I sought the thickness of a film with (111) faces at which the mean nearest-neighbour distance of YSn3 (Cu3Au type) reaches 3.142 Å within 0.002 Å, using PBEsol calculations in VASP. Calculations can be carried out only at the following settings: 5.4, 8, 10.7 and 13.4 Å.

I began at 8 Å and obtained 3.175 Å. With the result above the target and no direction yet known, I tried 5.4 Å next, which gave 3.247 Å.

Since the result moved away from the target, I turned to the other side and calculated at 13.4 Å, finding 3.138 Å. With the target enclosed by the runs at 8 Å and 13.4 Å, the next calculation used 10.7 Å and yielded 3.143 Å. This is close enough to 3.142 Å to fall within the tolerance, so no further runs were needed.